This section looks for a mean nearest-neighbour distance of 2.1610 Å, to within 0.0400 Å, among 15 crystals of space group Pm-3m. The mean nearest-neighbour distance of each candidate is computed separately with MACE-MPA-0 in MACE.

The following table lists the mean atomic mass of each candidate, which is already available.

\begin{tabular}{lr}
\hline
candidate & mean atomic mass (u) \\
\hline
Mn3GaC & 49 \\
Ba4Se3O & 100 \\
La3AlN & 92 \\
TiIn3N4 & 56 \\
Ga3AlN4 & 37 \\
Nb4CN3 & 53 \\
Na3TlTe3 & 94 \\
Nb3WC4 & 64 \\
Sc3TiN4 & 30 \\
ZrV3N4 & 38 \\
Sr4TeS3 & 72 \\
Ca3MgF8 & 25 \\
Na3IO & 42 \\
Mn4N & 47 \\
Sr3CaO4 & 46 \\
\hline
\end{tabular}

Since earlier results for crystals of space group Pm-3m mostly pair a higher mean atomic mass with a larger mean nearest-neighbour distance, the candidates are chosen accordingly.

1. Starting with Ga3AlN4, the result is 2.1098 Å.
2. The value is too low, so we turn to ZrV3N4, whose mean atomic mass is higher at 38 u. Its result is 2.1349 Å.

With a result inside the tolerance, this is the crystal sought, found after two runs.